## Finding the pressure that gives Zr (hcp) a chosen transverse speed of sound

For Zr (hcp), the question is which pressure brings the transverse speed of sound to 2.063 km/s within 0.005 km/s. Calculations with PET-OMAD-S in UPET 0.3.1 were used to find out. For this part of the report, the only settings that could be modelled were 0, 1.5, 3 and 4.5 GPa.

At 1.5 GPa, the first calculation gives 2.036 km/s. The value is below the target, but with only one result the direction is unclear, so I tried 4.5 GPa next, which gives 1.956 km/s. A linear estimate from the last two runs puts the target at roughly 0.5 GPa, so the next run was at 0 GPa, the closest setting available. It gives 2.064 km/s. This lies close enough to the target of 2.063 km/s, and the search was therefore stopped after three runs.